The question is at which biaxial strain in the (0001) plane the density of AlGa3O6 (R3) reaches 5.41 g/cm³, within 0.01 g/cm³. Calculations with GFN1-xTB in tblite 0.8.0 answer it. Values can be obtained at -1, 0, +1 and +2 %, but not in between.

At 0 %, the first run gives 5.34 g/cm³.

The next run uses −1 % and gives 5.41 g/cm³. This choice follows from the last result, which was too low, and from the fact that stretching a crystal usually lowers its density. That is within the tolerance, so no further run is needed.